The aim is to find the thickness of a film with (0001) faces for which CdSnO3 (R-3) has a band gap of 1.468 eV, with a tolerance of 0.030 eV. Each run is a calculation with PBEsol in Quantum ESPRESSO 7.5. Keep in mind that runs exist for 5, 10, 15 and 20 Å only.

At 5 Å, the first run gives 1.983 eV. With the first run at the edge of the range and its value too high, there is just one direction left. We continue with 15 Å and obtain 1.447 eV. This meets the target within the tolerance. In total the search took two runs.